Question: for which strain along [001] under uniaxial stress is the mean nearest-neighbour distance of SiGeO4 (I4_1md) equal to 1.7825 Å, within 0.0020 Å? I settle it with calculations at the r2SCAN level in the unnamed plane-wave code. For the calculations, I am limited to -2, -1, 0, +1 and +2 %.

A first run at -2 % yields 1.7663 Å.

With the value too low, I use the fact that stretching a crystal usually moves its atoms apart and pick -1 % next. This gives 1.7746 Å.

I draw a straight line through the last two results. It meets the target near 0.0 %, so I run at 0 %, the closest setting, and get 1.7831 Å.

That is close enough to the target of 1.7825 Å, and I stop.